## Searching films that contain silicon for a target work function

We searched 14 films that contain silicon for one with a work function of 5.111 eV, within 0.050 eV. Each candidate was calculated in turn with PBEsol in Quantum ESPRESSO.

Earlier calculations provide the mean nearest-neighbour distance for all candidates. The table lists them.

```
candidate        crystal structure                     film  mean nearest-neighbour distance (Å)
TaNiSi(110)           half-Heusler                    7.9 Å                               2.3712
NiPtSi2(010)                Pmc2_1                   17.4 Å                               2.3158
Hf2TiNbSi4(100)                  –   7 Å, Nb at the surface                               2.4829
CaMnSi(100)                 P4/nmm                    7.8 Å                               2.5110
Si13Pb2(001)                     –  10 Å, Pb at the surface                               2.4889
Si2GeC(010)                     Cm                    5.1 Å                               1.9908
CoNiSi4(100)                  Pmmn                    3.8 Å                               2.2796
ZrCo2Si2(100)               I4/mmm                    7.4 Å                               2.3194
TiPdSi2(010)                Pmc2_1                    9.5 Å                               2.4143
WSi2(001)                   I4/mmm                   15.6 Å                               2.5659
CoNiSiGe(010)               Pmc2_1                   17.5 Å                               2.2700
SiC3(11-20)                    R3m                    7.1 Å                               1.5820
TiTaSi4(010)                  Amm2                    5.3 Å                               2.4855
Mo2Si3Ge(010)                 Amm2                    9.1 Å                               2.5399
```

For films that contain silicon, earlier results show that the work function is mostly smaller where the mean nearest-neighbour distance is larger. The search made use of this. We began with Si13Pb2(001), which gives 3.740 eV. The value is too low. The next candidate, SiC3(11-20), has a smaller mean nearest-neighbour distance of 1.5820 Å and gives 5.064 eV. The result is within the tolerance, so the search ends with this crystal after two runs.